## Searching among crystals that contain carbon for a chosen elastic constant C44

Goal: find which of 11 crystals that contain carbon has an elastic constant C44 of 68.19 GPa, within 4.00 GPa. We calculate the elastic constant C44 one candidate at a time with SevenNet-l3i5 in SevenNet. Below, the table gives each candidate with its formation energy from earlier calculations.

| candidate | structure | formation energy (eV/atom) |
|---|---|---|
| NbVC | P3m1 | -0.4099 |
| NbC | rock salt | -0.5267 |
| TiNbAlC | P-6m2 | -0.6816 |
| NbMoCN | P4/mmm | -0.3634 |
| Zn2Fe3Co3C2 | P4mm | -0.0570 |
| MgTiInC | P-6m2 | -0.2396 |
| Ti4P2C | P-62m | -1.1697 |
| HfAl4C4 | P-3m1 | -0.3491 |
| La2HC | R-3m | -0.3404 |
| TiC | zinc blende | -0.1634 |
| Zr2HfCN2 | P3m1 | -1.5198 |

The choice follows a trend from earlier results: in crystals that contain carbon, the formation energy and elastic constant C44 mostly move in opposite directions, so a higher formation energy points to a lower elastic constant C44. MgTiInC goes first, with an elastic constant C44 of 12.95 GPa. Too low. We pick TiNbAlC with a lower formation energy of -0.6816 eV/atom and obtain 70.43 GPa. This is the crystal we want, and the search ends.